# A target longitudinal speed of sound among crystals that contain indium

MACE-MPA-0+D3(BJ) calculations in MACE are run on 11 crystals that contain indium, one at a time, until one shows a longitudinal speed of sound of 3.70 km/s within 0.07 km/s.

The following table gives the mean atomic mass, already known, for each candidate.

| candidate | mean atomic mass (u) |
|---|---|
| AlGa2In2Sb5 (R3m) | 100.5 |
| In5AsP4 (I-4m2) | 77.3 |
| Al4InSb4P (I-4) | 74.1 |
| Al3In3Sb5As (Pmm2) | 92.4 |
| HfIn4Si2GeO14 (Cm) | 45.0 |
| HfIn2SiO7 (Cm) | 49.8 |
| YInCO (P6_3mc) | 57.9 |
| AlGaIn2Se6 (Cm) | 80.0 |
| In2CdSe3S (P1) | 87.3 |
| AlGaInSb3 (P3m1) | 96.1 |
| Al3In3Sb4As2 (Cm) | 88.5 |

Among crystals that contain indium, a higher mean atomic mass has mostly gone with a lower longitudinal speed of sound in earlier results, and the search uses this.

For HfIn2SiO7, the first candidate, the calculated longitudinal speed of sound is 5.25 km/s. The last result is above the target, so In2CdSe3S follows, whose mean atomic mass of 87.3 u is higher. It yields 3.20 km/s. A linear estimate from the last two results places the target near a mean atomic mass of 78.2 u. The closest candidate left is In5AsP4, at 77.3 u, which yields 4.66 km/s. The last two results, joined by a straight line, point to a mean atomic mass of roughly 83.9 u. Among those left, AlGaIn2Se6 is closest at 80.0 u, and its result is 3.75 km/s. This crystal is the one that was looked for, so the search ends after four runs.